Finding a crystal with a target maximum atomic spin moment among films with (10-10) faces

Suppose we need a crystal with a maximum atomic spin moment of 6.9 μB, within 0.1 μB, and we have 14 films with (10-10) faces to choose from. The maximum atomic spin moment is calculated with PBEsol in the unnamed code, one candidate at a time.

The mean nearest-neighbour distance of each candidate is already known from earlier calculations, and the table below lists it.

| candidate | crystal structure | film | mean nearest-neighbour distance (Å) |
|---|---|---|---|
| Cr2GaC(10-10) | P6_3/mmc | 9.8 Å | 2.09 |
| Mn2ZnO6(10-10) | P-31m | 12.4 Å | 1.76 |
| ZrMn2(10-10) | P6_3/mmc | 8.4 Å | 2.55 |
| NiCu(10-10) | R-3m | 5.7 Å | 2.41 |
| FeSn(10-10) | P6/mmm | 7.5 Å | 2.59 |
| Co3Ni2Ir(10-10) | P-3m1 | 6.6 Å | 2.40 |
| Zr2MoN3(10-10) | – | 8 Å, Mo at the surface | 2.18 |
| Ti2Cr2Sb3P(10-10) | – | 14 Å, P at the surface | 2.61 |
| InNi3(10-10) | P6_3/mmc | 9.1 Å | 2.46 |
| CsKRhF6(10-10) | – | 10 Å, Cs at the surface | 2.12 |
| Mn5Ni2Pd3Ge5(10-10) | – | 10 Å, Ni at the surface | 2.46 |
| Co(10-10) | hcp | 6.4 Å | 2.40 |
| EuIn2Bi2(10-10) | P-3m1 | 4.6 Å | 3.05 |
| Hf2Mn5Pd3Ge5(10-10) | – | 10 Å, Hf at the surface | 2.58 |

A helpful pattern comes from earlier results for films with (10-10) faces: when the mean nearest-neighbour distance is larger, the maximum atomic spin moment is mostly larger too. We use this to decide where to look. To get started, we calculate CsKRhF6(10-10) and obtain 0.5 μB. That falls short of the target, so we move to a larger mean nearest-neighbour distance and calculate EuIn2Bi2(10-10) (3.05 Å). The result is 6.8 μB. That is close enough to 6.9 μB, which makes this crystal the one we wanted. We needed two runs to find it.